### Selecting a crystal by substitution energy from gold-doped crystals that contain silver

Among 9 gold-doped crystals that contain silver, which one reaches a substitution energy of -0.56 eV within 0.07 eV? PBEsol calculations in VASP test one candidate at a time.

From earlier calculations, the candidates have the following values of distance to the site's neighbours:

```json
[
  {"candidate": "CdCuAgSiTe4", "crystal structure": "I-4", "defect": "Au-doped, cell of 40 atoms", "mean distance to neighbours (Å)": 2.7180},
  {"candidate": "AlAg", "crystal structure": "R-3m", "defect": "Au-doped, cell of 32 atoms", "mean distance to neighbours (Å)": 2.8425},
  {"candidate": "LaZnAgAs2", "crystal structure": "P3m1", "defect": "Au-doped, cell of 30 atoms", "mean distance to neighbours (Å)": 2.6135},
  {"candidate": "Zr2Ag", "crystal structure": "I4/mmm", "defect": "Au-doped, cell of 27 atoms", "mean distance to neighbours (Å)": 3.0684},
  {"candidate": "Al2CuAg", "crystal structure": "P4mm", "defect": "Au-doped, cell of 32 atoms", "mean distance to neighbours (Å)": 2.7785},
  {"candidate": "Al2CoAg", "crystal structure": "P4/mmm", "defect": "Au-doped, −3% biaxial strain in the (001) plane, cell of 32 atoms", "mean distance to neighbours (Å)": 2.8188},
  {"candidate": "InCu2Ag3", "crystal structure": "P-6m2", "defect": "Au-doped, cell of 24 atoms", "mean distance to neighbours (Å)": 2.8826},
  {"candidate": "AgCl", "crystal structure": "rock salt", "defect": "Au-doped, cell of 32 atoms", "mean distance to neighbours (Å)": 2.7745},
  {"candidate": "ScAg", "crystal structure": "CsCl type", "defect": "Au-doped, cell of 32 atoms", "mean distance to neighbours (Å)": 2.9022}
]
```

For gold-doped crystals that contain silver, earlier results link a larger distance to the site's neighbours to a lower substitution energy in most cases. The choice of the next candidate follows this trend. The calculation for Au-doped CdCuAgSiTe4 comes first and yields 0.77 eV. The value is too high. With a larger distance to the site's neighbours of 2.9022 Å, Au-doped ScAg is next and gives -1.13 eV. A straight line through the two latest results gives about 2.8469 Å for the distance to the site's neighbours. The nearest candidate left, Au-doped AlAg at 2.8425 Å, gives -0.53 eV. This crystal meets the target of -0.56 eV within the tolerance and is the one that was looked for.